**Search over strain along [010] under uniaxial stress for a target band gap in Si5GeN8 (Pm)**

The task was to find the strain along [010] under uniaxial stress at which the band gap of Si5GeN8 (Pm) reached 3.633 eV, within 0.030 eV. This was determined with PBE calculations in GPAW. Runs were restricted to -1.5, 0, +1.5 and +3 %.

The first run, at -1.5 %, gave 3.998 eV. The search started from an end setting, where the value was found to be too high. This left settings on one side only. 0 % followed and yielded 3.873 eV. A straight-line estimate through the last two results gave roughly +2.9 %. Rounded to the nearest available setting, +3 %, this yielded 3.349 eV. By linear estimate from the two latest runs, the target lay near +1.4 %. The next run used +1.5 % and gave 3.640 eV. This satisfied the target value, 3.633 eV, within the tolerance. The search was stopped after four runs.

The runs described above are listed below in the order in which they were carried out.

```
strain (%)  band gap (eV)
-1.5                3.998
0                   3.873
3                   3.349
1.5                 3.640
```